A target formation energy among crystals that contain aluminium

Calculations with PET-OMat-S in UPET are made, candidate by candidate, to find which of 9 crystals that contain aluminium reaches a formation energy of −0.4810 eV/atom within 0.0100 eV/atom.

The mean nearest-neighbour distance of each candidate is known from earlier calculations and is listed below.

| candidate | structure | mean nearest-neighbour distance (Å) |
|---|---|---|
| Al7SbAs3P3 | P1 | 2.4298 |
| Al4In4Bi4As3P | Imm2 | 2.6174 |
| Al6Sb2AsP3 | C2 | 2.4624 |
| AlGaInAs3 | Pc | 2.5092 |
| Al2NiAg | P-6m2 | 2.5519 |
| Al2Ni2CuPt | P4mm | 2.4968 |
| Al4AgPd | P4/mmm | 2.5925 |
| AlWN2 | Cm | 2.0499 |
| Zr3Al2W3C4 | P3m1 | 2.2965 |

For crystals that contain aluminium, earlier results indicate that the formation energy is mostly higher where the mean nearest-neighbour distance is larger. Candidates are chosen accordingly. For AlWN2, the first candidate, a formation energy of −0.5707 eV/atom is obtained. As the last value lies below the target, Al7SbAs3P3, with a larger mean nearest-neighbour distance of 2.4298 Å, follows. It yields −0.4790 eV/atom. This crystal is therefore the one sought, and the search ends after two runs.